Which of 15 crystals that contain gallium has a Debye temperature of 306.32 K, within 10.00 K? The Debye temperature is calculated for one candidate at a time. The calculations use SevenNet-0 in SevenNet. Each candidate comes with a known mean atomic mass. The values are listed here.

\begin{tabular}{lrr}
\hline
candidate & structure & mean atomic mass (u) \\
\hline
Al2Ga4AsN5 & P3m1 & 39.82 \\
ScGaCu2O4 & Imm2 & 38.22 \\
GaB4AsP4 & R3m & 31.18 \\
Li2Ga2Se3S & C2 & 52.79 \\
Ti4Ga2FeCo5 & Amm2 & 56.79 \\
Ga2SiO5 & Pnma & 30.94 \\
AlGa3In2P6 & P3m1 & 54.30 \\
GaBAs2 & I-42d & 57.59 \\
Lu2AlGaO6 & C2/m & 54.26 \\
Ga5Sb2As2P & R3m & 77.30 \\
Ga2In2SiO8 & C2/m & 40.40 \\
Ga2Se2S & Cm & 65.89 \\
ScZnGaO4 & Imma & 34.87 \\
BaGa4Sn & P3m1 & 89.16 \\
Ga2InSb3 & Cm & 103.26 \\
\hline
\end{tabular}

Among crystals that contain gallium, a higher mean atomic mass mostly goes with a lower Debye temperature. Earlier results show this. We use it to pick the next candidate.

ScZnGaO4 is calculated first. The result is 511.85 K.

This lies above the target. A higher mean atomic mass should help. Ga2Se2S is taken next, with a mean atomic mass of 65.89 u. The result is 207.91 K.

A linear estimate points to a mean atomic mass of roughly 55.85 u. Of the remaining crystals, Ti4Ga2FeCo5 is closest, with 56.79 u. The calculation gives 350.30 K.

Draw a straight line through the last two results. It reaches the target near a mean atomic mass of 59.60 u. The closest remaining candidate is GaBAs2, with 57.59 u. Its result is 311.82 K.

The search ends here. This crystal is the one sought.